Among 9 crystals of space group P6/mmm, we seek one whose transverse speed of sound is 5.20 km/s, to within 0.10 km/s. Each candidate is calculated in turn with PBEsol, using VASP.

We begin from the values of mean nearest-neighbour distance found in earlier calculations, which are given for each candidate in the table.

<table>
<tr><th>candidate</th><th>mean nearest-neighbour distance (Å)</th></tr>
<tr><td>NbB2</td><td>2.0010</td></tr>
<tr><td>SrGa2</td><td>2.7916</td></tr>
<tr><td>Hf3AlB8</td><td>2.0071</td></tr>
<tr><td>ThZn2</td><td>2.7783</td></tr>
<tr><td>MgCu2</td><td>2.5352</td></tr>
<tr><td>NaHg2</td><td>3.0006</td></tr>
<tr><td>SrIn2</td><td>3.1053</td></tr>
<tr><td>NbAl2</td><td>2.6466</td></tr>
<tr><td>SrAl2</td><td>2.9106</td></tr>
</table>

Among crystals of space group P6/mmm, a larger mean nearest-neighbour distance has mostly gone together with a lower transverse speed of sound in earlier results. We use this tendency to choose among the candidates.

1. For ThZn2, the first candidate, the transverse speed of sound is found to be 2.01 km/s.
2. As the result is too low, we proceed to NbB2, whose mean nearest-neighbour distance of 2.0010 Å is smaller. The calculation gives 5.58 km/s.
3. A straight line through the last two results puts the target at a mean nearest-neighbour distance of about 2.0837 Å. Of the remaining candidates, Hf3AlB8 comes nearest (2.0071 Å), and it gives 4.73 km/s.

With these results in hand, the search ends without a match. Taken together with the rule that guided the search, the evidence places the wanted crystal's mean nearest-neighbour distance between 2.0010 Å and 2.0071 Å, yet none of the untried candidates falls in that interval. The closest value found was that of NbB2, at 5.58 km/s.